### Finding the pressure at which K2Te (antifluorite) has a desired band gap

Using PySCF with HSE06, we searched for the pressure that brought the band gap of K2Te (antifluorite) to 2.982 eV, within a tolerance of 0.030 eV. The geometries were taken from an earlier relaxation with r2SCAN. Only the settings 0, 1, 2, 3 and 4 GPa were available for the calculations.

The starting point was 0 GPa, with a result of 2.804 eV. Since the opening run at an outermost setting fell short of the target, the search continued on the one remaining side, with 1 GPa, which yielded 2.971 eV. With this value within the tolerance, the search ended.